### Searching crystals that contain niobium for a wanted formation energy

Problem: which of 10 crystals that contain niobium has a formation energy of -0.4282 eV/atom, within 0.0600 eV/atom? The formation energy is calculated with PET-OMAD-S in UPET, one candidate at a time. Known volumes per atom of the candidates, from earlier calculations, are listed below.

```
candidate	structure	volume per atom (Å³)
Nb3BC	Pmc2_1	11.97
HfTi2Ta2NbN6	Pmm2	10.29
Ta2Nb2VN5	C2/m	10.15
ZrHf2Nb2N5	R3m	11.08
Zr2NbCN2	I4mm	11.63
TiTaNb2	Heusler	17.24
TaNbP2	Pm	17.51
NbW3Si8	Cmmm	13.62
Nb2W3	Fmmm	16.38
NbAl6W	Cmmm	15.22
```

Since earlier results for crystals that contain niobium mostly pair a larger volume per atom with a higher formation energy, this trend directs the search.

The search begins with TiTaNb2, which gives 0.0213 eV/atom.

The result lies above the target, so Nb2W3, whose volume per atom is smaller at 16.38 Å³, is tried. It gives -0.0099 eV/atom.

Too high. Next is NbW3Si8, chosen for its smaller volume per atom of 13.62 Å³, and it gives -0.4744 eV/atom.

Here the crystal meets the target of -0.4282 eV/atom, and no further candidates need checking.